The question considered here is which of 13 crystals of space group F-43m reaches a band gap of 1.673 eV to within 0.200 eV. Calculations in Quantum ESPRESSO with r2SCAN address it, candidate by candidate. Structural relaxation had been carried out beforehand with PBEsol, and the resulting structures were used without further change.

Each candidate is listed below together with its mean atomic mass, which is already known.

\begin{tabular}{lr}
\hline
candidate & mean atomic mass (u) \\
\hline
BaSrZnWO6 & 57.0 \\
TiCo4Mo & 63.3 \\
BaSrHfTiO6 & 54.7 \\
RbKTiCl6 & 42.8 \\
MgSc4ZnO8 & 28.4 \\
ScAlCdPt & 94.9 \\
CsRbNaScF6 & 40.0 \\
BaNaHfNbO6 & 52.8 \\
CsRbMnHgF6 & 58.8 \\
BaCaZrHfO6 & 54.3 \\
TiNbCo4 & 62.8 \\
TiSiO4 & 23.3 \\
CsRbPdCl6 & 59.7 \\
\hline
\end{tabular}

As earlier results for crystals of space group F-43m show, those with a higher mean atomic mass mostly have a smaller band gap, and this relationship informs the order in which candidates are examined.

For TiSiO4, the first crystal considered, the band gap comes out as 4.764 eV. Since the result exceeds the target, the next candidate is chosen with a higher mean atomic mass. This is RbKTiCl6, with a mean atomic mass of 42.8 u, and its calculation yields 2.547 eV. The straight line defined by the last two results reaches the target at a mean atomic mass of approximately 50.5 u. The next calculation is therefore made for BaNaHfNbO6, whose mean atomic mass of 52.8 u is closest, and gives 2.897 eV. Against the expected tendency, BaNaHfNbO6 takes the value further from the target. Evidently, the mean atomic mass does not determine the outcome on its own. To lower the result, a candidate with a higher mean atomic mass is selected, namely TiNbCo4 (62.8 u). It yields 0.000 eV. Linear estimation from the two latest results indicates a mean atomic mass of about 57.0 u. Of those remaining, BaSrZnWO6 (57.0 u) is the nearest, and it gives 3.029 eV. A linear estimate from the last two results puts the target near a mean atomic mass of 59.6 u. The closest remaining candidate is CsRbPdCl6 (59.7 u), which yields 1.551 eV. This crystal is therefore the one that was sought, and the search ends after six runs.